Locating the share of N replaced by As at which BN (zinc blende) attains a given density

At which share of N replaced by As does the density of BN (zinc blende) come to 4.24 g/cm³, within 0.08 g/cm³? This was determined from r2SCAN calculations performed in GPAW. Runs are available at 0, 25, 50, 75 and 100 % and at no other settings.

An initial calculation at 50 % returned 4.80 g/cm³.

The result lies above the target. To establish the trend, a second point was calculated at 75 %, giving 5.07 g/cm³.

As the result moved the wrong way, the next point was chosen on the opposite side, at 25 %, where the value was 4.29 g/cm³.

With this value inside the tolerance, the search was concluded.